**What strain along [010] under uniaxial stress gives YTaPb2O6 (Amm2) the volume per atom we want?**

The aim is to find the strain along [010] under uniaxial stress that gives YTaPb2O6 (Amm2) a volume per atom of 16.487 Å³, within 0.020 Å³. This is worked out with a series of calculations using PBE in the unnamed plane-wave code. Runs are possible at 0, +1.5, +3 and +4.5 %, and at no other settings.

The search opens at 0 %, with a result of 16.203 Å³. The value so far is too low. Since stretching a crystal usually gives it more volume, the next setting to try is +1.5 %, which gives 16.336 Å³.

The linear estimate from the last two runs is about +3.2 %. The nearest setting to that is +3 %, and the run there gives 16.479 Å³. With this result inside the tolerance, the search is complete after three runs.